The question is which of 9 films with (010) faces has a minimum direct gap of 1.93 eV, within 0.08 eV. I calculated candidates one at a time using PBE in VASP.

The mean nearest-neighbour distance of each candidate is already known from earlier calculations, and I list it in the table below.

```
candidate        crystal structure                     film  mean nearest-neighbour distance (Å)
YSc2In2N5(010)                Imm2                    9.4 Å                                 2.27
InSbTe3(010)                    Cc                    8.2 Å                                 2.80
Sr2ZnWO6(010)               P2_1/c                    5.7 Å                                 1.95
GaIn4Sb5(010)                   Cm                    4.6 Å                                 2.76
AlGa2As2N(010)                Imm2                    7.7 Å                                 2.19
Zn3TeSeS(010)                   Cm                    8.2 Å                                 2.39
CsRbAu2Se2(010)                  –  11 Å, Rb at the surface                                 2.82
La2LuYO6(010)                   Cm                    3.8 Å                                 2.17
TaGaO4(010)                 Pmc2_1                    5.0 Å                                 1.96
```

For films with (010) faces, earlier results point to a pattern: a larger mean nearest-neighbour distance usually comes with a smaller minimum direct gap. That is what I went by here.

First candidate: TaGaO4(010), with 3.33 eV.

To bring the value down I chose Zn3TeSeS(010), with a larger mean nearest-neighbour distance (2.39 Å). It gives 1.97 eV.

That matches the target of 1.93 eV within the tolerance, so this crystal is the one, found after two runs.